Calculations with PBE+D3(BJ) in VASP 6.6.1 locate the pressure that brings the lattice parameter a of Al2B2AsN3 (R3m) to 2.748 Å, within 0.001 Å. The computed data cover only the settings 0, 1, 2 and 3 GPa.

At 0 GPa the result is 2.753 Å.

With the current value too high, the search moves to 1 GPa, because pressure usually shortens the lattice parameters. This setting gives 2.748 Å.

The target of 2.748 Å is thus met within the tolerance.